Sought: one of 10 crystals that contain lead with a volume per atom of 22.2 Å³, within 0.7 Å³. Candidates are calculated one at a time with PBEsol in GPAW.

Known mean atomic mass of the candidates:

| candidate | mean atomic mass (u) |
|---|---|
| InPbAsSe (R3m) | 118.98 |
| SnPb3S4 (Pm-3m) | 108.57 |
| SnPb (P3m1) | 162.95 |
| Zr5CdPb3 (P6_3/mcm) | 132.24 |
| CoCu2PbSe4 (I-42m) | 88.64 |
| MgPbTeSe (R3m) | 109.52 |
| Sn4PbTe4S (I4/mmm) | 122.45 |
| SiSn2Pb (R3m) | 118.18 |
| PbTiO3 (R32) | 60.61 |
| TaFePb2O6 (C2/m) | 74.72 |

The choice is guided by earlier results for crystals that contain lead: a higher mean atomic mass usually comes with a larger volume per atom.

The first candidate is Sn4PbTe4S, with a volume per atom of 30.0 Å³.

The value lies above the target, so CoCu2PbSe4 is chosen for its lower mean atomic mass, 88.64 u. It yields 22.4 Å³.

The result is within the tolerance. This crystal is the one sought, found after two runs.